### Searching crystals of space group Pca2_1 for a wanted lattice parameter c

Our task is to find, among 10 crystals of space group Pca2_1, a crystal whose lattice parameter c is 5.7970 Å, within 0.0500 Å. We use MACE-MPA-0 in MACE and calculate one candidate after another.

The table below lists the mean atomic mass of each candidate, which we already know.

```
candidate  mean atomic mass (u)
LiSnNO                       39
MgSnO3                       38
GaAlN2                       31
HfS2                         81
ZrO2                         41
TiNbO4                       34
ZrS2                         52
PdPtTe4                     135
NiAsP                        55
IrSbTe                      147
```

Earlier results for crystals of space group Pca2_1 show that those with a higher mean atomic mass mostly have a larger lattice parameter c. We use this to guide our choice. For MgSnO3, the first one we try, the lattice parameter c is 5.4148 Å. We are below the target, which points to a higher mean atomic mass. The next candidate is HfS2, with a mean atomic mass of 81 u, and it gives 6.1258 Å. If we draw a straight line through the last two results, the target falls at a mean atomic mass of about 61 u. The closest remaining candidate is NiAsP (55 u), which gives 5.6185 Å. This search ends without finding the crystal we wanted. According to the results so far and the rule we used to choose candidates, its mean atomic mass should lie between 55 u and 81 u. None of the untried candidates has a mean atomic mass in that range. Over all three runs, the closest result was the one for NiAsP, at 5.6185 Å.